The aim is to find the biaxial strain in the (0001) plane at which MnRuO3 (R3c) has a volume per atom of 10.16 Å³, within 0.02 Å³. Each run is a PBE calculation in the unnamed code. A run can be set up at -2, -1, 0, +1 and +2 %, but not at any other setting.

At 0 %, the first value is 10.34 Å³.

The current result is too high, and stretching a crystal usually gives it more volume. The search therefore continues with -2 %, which gives 10.17 Å³.

This is within the tolerance. The search is complete.